To find a crystal among 15 crystals of four elements whose formation energy equals -1.90 eV/atom within 0.09 eV/atom, we calculated the formation energy candidate by candidate using SevenNet-0 in SevenNet.

The table below lists the mean nearest-neighbour distance of each candidate, as known from earlier calculations.

```
candidate   structure  mean nearest-neighbour distance (Å)
NbSnPb2O6      P4/mmm                                2.221
HfCd2PbO6        I4/m                                2.144
NaNb2HO6           R3                                1.782
Ba3TaSn2O9     P4/mmm                                2.243
CoNi2PtSi4         Pm                                2.320
Rb2Al2SO3        R-3m                                2.232
Hf2Sn2SeS7         Cm                                2.574
Bi4INO4          C2/m                                2.343
NiPtSiGe       Pmc2_1                                2.385
ZrHf2Pb3O9       Cmmm                                2.200
ScAgSO          I-4m2                                2.355
Mg2HfGeO6          R3                                1.982
InNiCuSb         P2_1                                2.604
ZrCoRuSi2       I-4m2                                2.446
Ba2NdNbO6        C2/m                                2.209
```

Among crystals of four elements, earlier results indicate that a larger mean nearest-neighbour distance is mostly accompanied by a higher formation energy. This relation was used to select the next candidate.

The search started with Ba3TaSn2O9, whose formation energy comes out as -2.49 eV/atom. The value falls short of the target, and we therefore selected NiPtSiGe, whose mean nearest-neighbour distance of 2.385 Å is larger. Its calculation gives -0.48 eV/atom. A straight line through the last two results puts the target at a mean nearest-neighbour distance of about 2.285 Å. Of the candidates left, CoNi2PtSi4 comes nearest, with 2.320 Å. It gives -0.56 eV/atom. The search does not yield a crystal with the desired properties. On the basis of the results already in hand and the rule that directed the choice of candidates, such a crystal would have a mean nearest-neighbour distance from 2.243 Å to 2.320 Å, but none of the untried candidates lies in this range. The nearest approach to it came from Ba3TaSn2O9, with -2.49 eV/atom.